# Biaxial strain in the (001) plane as a means of setting the band gap of YScSi2O7 (C2)

We seek the biaxial strain in the (001) plane at which the band gap of YScSi2O7 (C2) equals 4.48 eV to within 0.01 eV. The calculations use PBE as implemented in Quantum ESPRESSO. Runs are limited to -2, -1, 0, +1 and +2 %, and no intermediate settings are available.

A first calculation is made at 0 % and gives 4.63 eV. This is too high, and a single run does not show which way to go, so a second run is made at -1 %. It gives 4.67 eV. The direction was wrong, so the search continues on the other side, at +1 %. It yields 4.58 eV. The last step went the right way but not far enough, so the next run is at +2 %, further on. It gives 4.48 eV. This lies within the tolerance, and the search is complete after four runs in total.